The goal here is to find, among 10 crystals of two elements, one with a mean nearest-neighbour distance of 2.904 Å, within 0.040 Å. Candidates were calculated one after another with SevenNet-0 in SevenNet. We already know the mean atomic mass for all candidates, as shown below.

```
candidate,mean atomic mass (u)
Mn3As (Pm-3n),60
GeTe (rock salt),100
Cu5Sn3 (P-6m2),84
Nb2O5 (C2/c),38
In2Au3 (P-3m1),164
V3Sb7 (Im-3m),101
Nb2Au3 (I4/mmm),155
SiC3 (R3m),16
TaBi (I4_1md),195
LuS (rock salt),104
```

For crystals of two elements, previous calculations suggest a simple rule: where the mean atomic mass is higher, the mean nearest-neighbour distance is mostly larger. The next candidate is picked accordingly.

Starting with Nb2O5, the calculated mean nearest-neighbour distance is 1.880 Å. Too low, so we looked for a higher mean atomic mass. The choice is In2Au3, whose mean atomic mass is 164 u, and the result is 2.834 Å. Since the value is too low, the next candidate should have a higher mean atomic mass. That is TaBi, at 195 u, and it yields 2.928 Å. That settles it. This crystal is the one looked for, after three runs in total.